Crystals that contain magnesium: screening by minimum direct gap

The minimum direct gap of 13 crystals that contain magnesium is calculated one by one with LDA in FLEUR MaX-R8.1 until one comes to 0.900 eV within 0.100 eV. The geometries were relaxed with PBE prior to these calculations. For every candidate the mean atomic mass is available beforehand:

| candidate | mean atomic mass (u) |
|---|---|
| MgO (Pm-3n) | 20.2 |
| MgCd2Te3 (P6_3mc) | 105.3 |
| MgHgS2 (P-4m2) | 72.3 |
| Mg2GeO4 (P-3m1) | 26.5 |
| MgCdCo4O8 (F-43m) | 35.7 |
| Mg4Te3Se (P3m1) | 69.9 |
| Mg2PI (P3m1) | 51.6 |
| MgF2 (Pbcn) | 20.8 |
| Mg2In2O5 (P6_3/mmc) | 39.8 |
| MgZn2CdTe4 (P3m1) | 97.2 |
| Ba2MgTeO6 (Fm-3m) | 52.3 |
| MgPb2TeO6 (Fm-3m) | 66.2 |
| MgZnSe2 (R-3m) | 61.9 |

Within crystals that contain magnesium, earlier data link a higher mean atomic mass with a smaller minimum direct gap in most cases. This guides the choice, and the rule is not applied beyond crystals that contain magnesium.

First candidate: Ba2MgTeO6, giving 1.687 eV. The result exceeds the target. Next is MgPb2TeO6, whose mean atomic mass is higher at 66.2 u, and it gives 2.128 eV. MgPb2TeO6 does not follow the rule of thumb, and the mean atomic mass evidently is not all that matters. The search goes on. The next candidate, MgZn2CdTe4, has a higher mean atomic mass of 97.2 u and gives 0.775 eV. Too low: the search moves to a lower mean atomic mass, choosing MgHgS2 (72.3 u). The result is 0.867 eV. The result for MgHgS2, 0.867 eV, meets the target.